### The maximum zone-centre phonon frequency without LO shift of AlGaO3 (R3c) as a function of strain along [0001] under uniaxial stress

At what strain along [0001] under uniaxial stress is the maximum zone-centre phonon frequency without LO shift of AlGaO3 (R3c) equal to 703.0 cm⁻¹, within 0.9 cm⁻¹? We settle this with PBE calculations in Quantum ESPRESSO 7.5. Keep in mind that the runs are limited to -3, -2, -1 and 0 %.

A first run at -2 % comes out at 697.5 cm⁻¹. This lies below the target. To see which way the value moves, we run at -1 % as well and get 691.5 cm⁻¹. Going by a straight line through the two latest runs, the target sits at about -2.9 %. We run at -3 % and obtain 703.0 cm⁻¹. This is within the tolerance, and no further runs are needed.